# Tuning the volume per atom of SiC (zinc blende) by pressure

For SiC (zinc blende), I need the pressure that brings the volume per atom to 9.7 Å³, within 0.1 Å³. The runs use PBEsol in ABINIT 10.8.3. My choice is limited to 0, 5, 10 and 15 GPa.

Starting point 0 GPa. Result: 10.3 Å³. The value so far is too high. Since pressure lowers the volume per atom, I moved to 5 GPa, which gave 10.1 Å³.

The last two points, joined by a straight line, put the target near 15.0 GPa. Closest available: 15 GPa. It gives 9.7 Å³. This is close enough to 9.7 Å³. The search ends after three runs.